Among 14 crystals of space group C2/c, the search looks for a volume per atom of 19.84 Å³, within 0.70 Å³. Each candidate is calculated in turn with r2SCAN+D3(BJ) in VASP.

The mean atomic mass of each candidate is already known:

| candidate | mean atomic mass (u) |
|---|---|
| HgPSe3 | 93.7 |
| HfTiS4 | 59.1 |
| TiCl4 | 37.9 |
| LiSbS2 | 48.2 |
| HgH3CSO3 | 32.9 |
| SiTe2 | 94.4 |
| RuS4 | 45.9 |
| FeO4 | 24.0 |
| Sb2Te3 | 125.3 |
| VSe4 | 73.4 |
| N | 14.0 |
| RuO4 | 33.0 |
| TiBr4 | 73.5 |
| CuSe2O5 | 37.7 |

Earlier results for crystals of space group C2/c show that those with a higher mean atomic mass mostly have a larger volume per atom. This guides the choice here.

The first candidate is FeO4. Its volume per atom comes out at 12.68 Å³. Too low, so next is HfTiS4, with its higher mean atomic mass (59.1 u). It comes out at 20.63 Å³. The last two results, on a straight line, call for a mean atomic mass near 55.6 u. LiSbS2 comes closest with 48.2 u and gives 20.45 Å³. That matches the target of 19.84 Å³, so this is the crystal sought. The search ends after three runs.